For SiGe (wurtzite), we look for the biaxial strain in the (0001) plane at which the density comes to 3.81 g/cm³, allowing a deviation of 0.01 g/cm³. Each run uses PBEsol in Quantum ESPRESSO. Calculations are available only at the following settings: 0, +1, +2 and +3 %.

At +3 %, the first result is 3.75 g/cm³.

Recall that stretching a crystal usually lowers its density. The value so far being too low, the next run takes +1 %, and the result is 3.88 g/cm³.

Next, a straight line through the two latest points suggests about +2.1 %. The nearest available choice, +2 %, yields 3.81 g/cm³.

Since this result is within the tolerance of the target, no further run is needed.